**Target mean nearest-neighbour distance for In8Sb3As2P3 (Pm): search over share of In replaced by Al**

The share of In replaced by Al is sought at which In8Sb3As2P3 (Pm) has a mean nearest-neighbour distance of 2.62 Å, to within 0.01 Å. The mean nearest-neighbour distance is calculated with r2SCAN using VASP 6.6.1. Runs can be performed at 0, 12.5, 62.5, 87.5 and 100 %, and at no other setting.

Starting at 12.5 %, the calculation returns 2.57 Å. Being too low, and with the direction not yet known from one run, the result calls for a second run at 87.5 %. This gives 2.45 Å. The direction of the last step was wrong. Reversing it, the next run at 0 % gives 2.62 Å. This is within the tolerance, and the search was stopped after three runs.